## Search over biaxial strain in the (0001) plane for a wanted volume per atom of ZnSiN2 (R3m)

At which biaxial strain in the (0001) plane does the volume per atom of ZnSiN2 (R3m) reach 10.36 Å³ within 0.02 Å³? Determined by calculations with SevenNet-l3i5+D3(BJ) in SevenNet. Calculations can be run at -1.5, -0.75, 0, +0.75 and +1.5 % and at no other settings.

The first run, at 0 %, gives 10.47 Å³. The value so far is too high. Since stretching a crystal usually gives it more volume, the next setting is -1.5 %, which gives 10.25 Å³. A straight line through the last two runs reaches the target at about -0.75 %. The nearest available setting, -0.75 %, gives 10.36 Å³. That matches 10.36 Å³ within tolerance, and the search stops here, after three runs.